The question was at which strain along [100] under uniaxial stress the band gap of KSc2AgO4 (C2/m) comes to 2.183 eV, within 0.020 eV. I answered it by calculations with PBEsol in GPAW 26.7.0. Runs are possible only at the following settings: -3, -1.5, 0, +1.5 and +3 %.

The first run, at -3 %, gave 2.059 eV.

0 % was tried next, because the first run, made at the end of the range of settings, gave a value that was too low and left candidates on one side only. It gave 2.316 eV.

A linear estimate based on the last two runs gives about -1.6 %, so I took the nearest available setting, -1.5 %. It gave 2.183 eV.

With this result the target is met within the tolerance, after three runs.